To identify which of 10 crystals of space group P3 reaches a minimum direct gap of 4.368 eV, within 0.100 eV, the candidates are calculated in turn with PBE in Quantum ESPRESSO 7.5.

Earlier calculations give the following values of the formation energy for the candidates.

```json
[
  {"candidate": "Si3Sn", "formation energy (eV/atom)": 0.101},
  {"candidate": "K4TaSbO6", "formation energy (eV/atom)": -1.853},
  {"candidate": "Si3CO8", "formation energy (eV/atom)": -2.244},
  {"candidate": "K4NbSbO6", "formation energy (eV/atom)": -1.817},
  {"candidate": "Si3SnO8", "formation energy (eV/atom)": -2.400},
  {"candidate": "TiSi2SnO8", "formation energy (eV/atom)": -2.413},
  {"candidate": "TiSi3O8", "formation energy (eV/atom)": -2.842},
  {"candidate": "K4VSbO6", "formation energy (eV/atom)": -1.695},
  {"candidate": "SiGe2SnO8", "formation energy (eV/atom)": -1.747},
  {"candidate": "HfSi2SnO8", "formation energy (eV/atom)": -2.453}
]
```

Earlier results for crystals of space group P3 indicate that a higher formation energy mostly comes with a smaller minimum direct gap, and the candidates are chosen with this in mind.

For K4TaSbO6, taken first, the minimum direct gap is found to be 3.129 eV.

This is too low, so a crystal with a lower formation energy is taken next: HfSi2SnO8, with -2.453 eV/atom. It gives 3.389 eV.

Too low a value is obtained, so the search moves to a lower formation energy. For TiSi3O8, with -2.842 eV/atom, the result is 4.328 eV.

The target is met by this crystal, so no further candidates are examined.